# Target minimum direct gap of LiF (rock salt) and the corresponding biaxial strain in the (001) plane

Calculations with PBE in SIESTA were used to find the biaxial strain in the (001) plane at which LiF (rock salt) attains a minimum direct gap of 8.461 eV, within 0.009 eV. Runs are restricted to the settings -0.5, 0, +0.5 and +1 %.

The calculation at 0 %, the first of the series, gave 8.582 eV. As the value was too high and the direction of change was not yet known, a second run was made at +1 %. It gave 8.455 eV. This lies within the tolerance, and the search was ended after two runs. By interpolation between the runs, a value of exactly 8.461 eV would be reached at about +0.953 %.